We look for a longitudinal speed of sound of 3.89 km/s, within 0.20 km/s, among 11 crystals of four elements, calculating one candidate at a time with SevenNet-l3i5+D3(BJ) in SevenNet 0.13.0. This table lists the known mean atomic mass of each candidate.

| candidate | structure | mean atomic mass (u) |
|---|---|---|
| Sc2AlGaS6 | Cm | 38 |
| AlGa2InSb4 | Cm | 96 |
| Si2GeSnO8 | Cmm2 | 31 |
| ScAl2InO6 | P-3m1 | 31 |
| Y3AlGa2N6 | Cm | 43 |
| YGa2InO6 | P-3m1 | 44 |
| GaInCu2O4 | P-3m1 | 47 |
| SiGe2Sn3N8 | Cm | 46 |
| K2AgAuO4 | P-1 | 56 |
| Zn2AlIn3O8 | R-3m | 45 |
| AlInCu2Te4 | I-4 | 97 |

For crystals of four elements, earlier results suggest that the longitudinal speed of sound is mostly lower when the mean atomic mass is higher. We let this guide the search.

The first candidate is Zn2AlIn3O8, with a longitudinal speed of sound of 6.28 km/s. This lies above the target. A crystal with a higher mean atomic mass comes next, namely AlGa2InSb4 (96 u), and the result is 3.48 km/s. The result is below the target, so we move to a lower mean atomic mass. The crystal K2AgAuO4, at 56 u, gives 3.83 km/s. This crystal meets the target within the tolerance, and the search ends after three runs.